# Finding the biaxial strain in the (100) plane at which Si10GeSn (Cm) reaches a wanted density

At which biaxial strain in the (100) plane does the density of Si10GeSn (Cm) reach 3.082 g/cm³, within 0.010 g/cm³? We answer this with PBE calculations in Quantum ESPRESSO. Runs can be performed at -3, -2, -1 and 0 %, but not at any intermediate setting.

The first calculation, at 0 %, yields 3.006 g/cm³. The result so far is too low. Since stretching a crystal usually lowers its density, we move to -1 %, which gives 3.055 g/cm³. The last two runs suggest, on a straight line, a setting of about -1.6 %. We use -2 % and get 3.104 g/cm³. We close the search with -2 % as the best setting, at 3.104 g/cm³, though it is outside the tolerance. The target of 3.082 g/cm³ lies between the results for the neighbours -2 % and -1 %, and a straight line between them meets it at about -1.6 %.